Searching among crystals that contain gallium for a crystal with a chosen effective hole mass

Which of 15 crystals that contain gallium has an effective hole mass of 4.27 mₑ, to within 0.08 mₑ? The effective hole mass is calculated for one candidate after another with r2SCAN in the unnamed plane-wave code.

Listed here is minimum direct gap for the candidates, as found in earlier calculations.

| candidate | structure | minimum direct gap (eV) |
|---|---|---|
| GaIn2BP4 | Pm | 0.5 |
| YGa2InO6 | P-3m1 | 2.8 |
| Ga2BP3 | Imm2 | 1.4 |
| Al3Ga2AsP4 | R3m | 2.1 |
| Ga3SbAsP | Imm2 | 0.7 |
| LuGaO3 | R3c | 4.3 |
| Sc3GaN4 | R-3m | 2.0 |
| Ga2In4As3P3 | P3m1 | 0.4 |
| GaInS3 | R3c | 1.0 |
| Ga2GeTe | I-42d | 0.7 |
| GaIn4As2P3 | Imm2 | 0.6 |
| Ga4SbAsP2 | I-42m | 1.0 |
| Ba2GaIn3O8 | P3 | 2.1 |
| YScGaN3 | C2/c | 1.5 |
| GaCuTe2 | I-42d | 0.7 |

The choice of candidates draws on earlier results for crystals that contain gallium, in which those with a larger minimum direct gap mostly show a larger effective hole mass.

The first candidate is Ga2GeTe, with an effective hole mass of 0.10 mₑ.

Too low. Next is LuGaO3, whose minimum direct gap of 4.3 eV is larger, with a result of 4.30 mₑ.

That matches 4.27 mₑ closely enough, so the search stops after two runs.